## Screening crystals of three elements by effective hole mass

Goal: an effective hole mass of 2.547 mₑ, within 0.090 mₑ, among 15 crystals of three elements. The effective hole mass comes from PBE calculations in Quantum ESPRESSO 7.5, one candidate at a time. Earlier calculations already give the band gap for every candidate. These values are collected in the following table.

```
candidate  structure  band gap (eV)
CsAgF2        P4/mmm          1.555
Al4AsP3         Amm2          1.349
Na3Ag2F5        Immm          1.028
Zn7Te5Se2        R3m          0.536
Si3SnC4        P-43m          1.760
LuTaO4            Pc          3.741
MoPb2O5         C2/m          3.002
Al4As3P         P3m1          1.627
Al2B3Sb5          C2          0.714
Hf3Ge3N8         P-6          1.507
Zr3Sn3N8         P-6          1.057
HfTi3O8         P2/m          1.977
YHSe           P-6m2          1.540
KSbS2           C2/c          1.595
LaAlO3        I4/mcm          3.562
```

The choice is guided by earlier results for crystals of three elements. In these, crystals with a larger band gap mostly also have a larger effective hole mass.

I start with Si3SnC4, which gives 0.605 mₑ.

Too low, so I pick LaAlO3, whose band gap is larger at 3.562 eV. Its result is 1.402 mₑ.

Below target. The next choice is LuTaO4, with a larger band gap of 3.741 eV, giving 2.575 mₑ.

That matches the target of 2.547 mₑ, and the search stops after three runs.